**Solution: a crystal among films that contain gallium with a set band gap**

The task is to find, among 11 films that contain gallium, one whose band gap is 0.805 eV to within 0.060 eV. Each candidate is calculated separately with PBEsol in VASP 6.6.1. The table below lists the mean nearest-neighbour distance of every candidate, taken from earlier calculations.

```
candidate	crystal structure	film	mean nearest-neighbour distance (Å)
AlGa2As2P(010)	Cm	7.9 Å	2.37
Al4GaP5(100)	I-4	13.0 Å	2.33
Ga2SbAs(10-10)	–	8 Å, As at the surface	2.49
Ga2RhRu(110)	Heusler	8.5 Å	2.55
Ga2In3P5(100)	C2	9.0 Å	2.42
GaIn3P4(010)	Cm	8.1 Å	2.43
GaBSbN(11-20)	P3m1	3.4 Å	1.73
Al2GaSb2As(010)	Imm2	19.1 Å	2.53
GaFe2N(100)	P2_1	8.1 Å	1.92
Ga2InSb3(100)	I-4m2	6.6 Å	2.69
Al3Ga2Ir5(110)	–	11 Å, Ga at the surface	2.54
```

In films that contain gallium, as earlier results show, the band gap is mostly smaller where the mean nearest-neighbour distance is larger. This points to which candidate to take.

1. First, Ga2RhRu(110) is calculated. The result is 0.000 eV.
2. Too low. A smaller mean nearest-neighbour distance should help, so the next candidate is Al4GaP5(100), with a mean nearest-neighbour distance of 2.33 Å. It gives 0.788 eV.

Its value matches the target of 0.805 eV within the tolerance, and the search stops after two runs.